Calculations with PET-OMAD-S in UPET are used to find a share of Si replaced by C for Si (diamond). At that setting, the mean nearest-neighbour distance should equal 2.17 Å within 0.06 Å. Calculations are available only at the following settings: 0, 25, 62.5, 87.5 and 100 %.

A first calculation at 0 % yields 2.35 Å.

The value from the first run is too high. That run used the outermost setting, so nothing lies further in that direction. We therefore turn to 25 %, and obtain 2.05 Å. The target of 2.17 Å falls between the results of 0 % and 25 %, which are adjacent settings. Both miss the tolerance. We therefore report 25 % as the closest, with 2.05 Å. A linear estimate gives about 15 % for the target.